The aim is to find, among 11 crystals that contain gallium, a crystal whose effective hole mass is within 0.03 mₑ of 0.15 mₑ. Each candidate is calculated in turn with LDA in CP2K 2026.2. Values of band gap for all candidates, taken from earlier calculations, are as follows.

| candidate | structure | band gap (eV) |
|---|---|---|
| Al3GaTeSeS2 | P1 | 1.517 |
| GaInSe2 | P-3m1 | 0.341 |
| Al2GaN3 | I4/mmm | 2.458 |
| Ga3As2P | Imm2 | 0.821 |
| Ga3B2P5 | R3m | 0.535 |
| Al5GaAs3P3 | Pmm2 | 1.212 |
| YAl2Ga2InN6 | C2 | 1.574 |
| Al4GaSb5 | R3m | 0.729 |
| Ga2In3P5 | R3m | 0.508 |
| Ga4Se3S | Cm | 0.904 |
| AlGa2InSb4 | Pm | 0.296 |

Previous results for crystals that contain gallium link a larger band gap mostly to a larger effective hole mass, and the choice is based on this.

1. The search begins with Ga4Se3S, with an effective hole mass of 0.24 mₑ.
2. Too high. The next candidate has a smaller band gap: Al4GaSb5, at 0.729 eV, gives 0.14 mₑ.

This is the crystal sought, and the search ends.